Selecting a crystal by mean nearest-neighbour distance among crystals of space group P-3m1

Task: among 11 crystals of space group P-3m1, find one with a mean nearest-neighbour distance of 2.87 Å (tolerance 0.03 Å). Method: rev-vdW-DF2, in VASP, one candidate per run. The table gives the known mean atomic mass of each candidate.

| candidate | mean atomic mass (u) |
|---|---|
| ReMoS4 | 68.4 |
| Ge3Se4S2 | 66.4 |
| GeSnSe4 | 84.5 |
| HfTiS4 | 59.1 |
| Ge3I4Br2 | 98.4 |
| In2CdSnO6 | 55.7 |
| TaSn2S6 | 67.9 |
| Ga2Ge2S5 | 49.4 |
| FeI2 | 103.2 |
| Cd3H4O5 | 35.1 |
| NbWSe4 | 98.8 |

Among crystals of space group P-3m1, a higher mean atomic mass has mostly gone with a larger mean nearest-neighbour distance in earlier results. The choice of candidate follows this trend.

Run 1, In2CdSnO6: 2.13 Å. Too low. Next candidate, higher in mean atomic mass: Ge3I4Br2 (98.4 u), with 2.96 Å. Since the last result is too high, the next candidate has a lower mean atomic mass: GeSnSe4, at 84.5 u, giving 2.67 Å. After three runs, the search ends without a match. The results and the search rule place the required mean atomic mass between 84.5 u and 98.4 u, and none of the untried candidates falls in that range. The nearest value obtained is Ge3I4Br2's, 2.96 Å.